In this part I wanted to find out at which biaxial strain in the (010) plane the Fermi velocity of NbV (Cmmm) reaches 4.195 ×10⁵ m/s, within 0.020 ×10⁵ m/s. To answer this I ran calculations with PBE in GPAW. Runs were possible only at -2.4, -1.2, 0, +1.2 and +2.4 %, so I had to choose from these values.

For a starting point I chose 0 %. This gave 3.916 ×10⁵ m/s.

With the value too low and only one point so far, I needed a second run to see the trend. At +2.4 % I got 3.728 ×10⁵ m/s.

Using the last two runs for a linear estimate, I expected the target at roughly -3.6 %. At -2.4 %, the closest setting I had, the result was 4.188 ×10⁵ m/s.

The result is within the tolerance, which ended the search after three runs.